Aim: a crystal among 11 crystals that contain cobalt with a minimum direct gap of 0.37 eV, within 0.06 eV. Method: r2SCAN in VASP, one candidate at a time. The geometries had been relaxed with PBE before I ran these calculations. The mean atomic mass is already known for each candidate:

```json
[
  {"candidate": "CoSb3", "structure": "Im-3", "mean atomic mass (u)": 106},
  {"candidate": "Zr2Co2BiSb", "structure": "R3m", "mean atomic mass (u)": 105},
  {"candidate": "Zr2Co2SbAs", "structure": "R3m", "mean atomic mass (u)": 83},
  {"candidate": "Co2PbAs2H2O10", "structure": "C2/m", "mean atomic mass (u)": 37},
  {"candidate": "VCoSi", "structure": "half-Heusler", "mean atomic mass (u)": 46},
  {"candidate": "Nb2MnCoSb2", "structure": "R3m", "mean atomic mass (u)": 91},
  {"candidate": "LiCoO2", "structure": "R-3m", "mean atomic mass (u)": 24},
  {"candidate": "La2AlCoO6", "structure": "P4/mmm", "mean atomic mass (u)": 46},
  {"candidate": "CoCuSeO", "structure": "R3m", "mean atomic mass (u)": 54},
  {"candidate": "Zr2Co2SbP", "structure": "R3m", "mean atomic mass (u)": 76},
  {"candidate": "LiCoO2", "structure": "P6_3mc", "mean atomic mass (u)": 24}
]
```

For crystals that contain cobalt, earlier results show the mean atomic mass and the minimum direct gap mostly moving in opposite directions: a higher mean atomic mass, a smaller minimum direct gap. I choose the candidates with this in mind.

1. The first candidate is LiCoO2 (P6_3mc), which gives 1.86 eV.
2. Since the result exceeds the target, I choose CoSb3, with a higher mean atomic mass of 106 u. It yields 0.37 eV.

The result is close enough to 0.37 eV, so this crystal is my answer.